**Finding a suitable volume per atom among crystals of the CsCl type**

This example searches 9 crystals of the CsCl type for a volume per atom of 17.25 Å³, within 0.20 Å³. Using SIESTA with LDA, we calculate the candidates one by one. The following table lists the candidates together with their mean atomic mass, which is already known.

```
candidate  mean atomic mass (u)
AlRh                      64.95
InW                      149.33
ZnCo                      62.16
HfRu                     139.78
ScAg                      76.41
AlIr                     109.60
RuSi                      64.58
InPd                     110.62
ScPt                     120.02
```

The choice is guided by earlier results for crystals of the CsCl type. In these, a higher mean atomic mass mostly comes with a larger volume per atom.

First we calculate HfRu and obtain 16.06 Å³. Below the target: a higher mean atomic mass is needed, and InW, at 149.33 u, gives 17.34 Å³. With this result the search ends: this crystal is the one that was looked for.